We sought, among 12 crystals of space group P6_3/mmc, a crystal with a density of 20.6 g/cm³ to within 0.8 g/cm³. Candidates were calculated one after another with revPBE using VASP. Below, each candidate is listed together with its known mean atomic mass.

| candidate | mean atomic mass (u) |
|---|---|
| Zr | 91 |
| Si | 28 |
| Re | 186 |
| Hf | 178 |
| Sc | 45 |
| Sr | 88 |
| Ir | 192 |
| Mg | 24 |
| Cd | 112 |
| Mn | 55 |
| Ca | 40 |
| SrMg2 | 45 |

The choice of candidates was guided by earlier results for crystals of space group P6_3/mmc, in which a higher mean atomic mass mostly goes with a higher density.

The search started with Ca, whose density comes out as 1.5 g/cm³. As the result falls short of the target, we turned to a crystal with a higher mean atomic mass, namely Ir (192 u), which yields 21.7 g/cm³. Linear estimation from the two most recent results points to a mean atomic mass of about 184 u. Among the remaining crystals, Re, with 186 u, is closest and gave 20.5 g/cm³. This agrees with the target of 20.6 g/cm³ within the tolerance, so this crystal is the one sought, identified after three runs.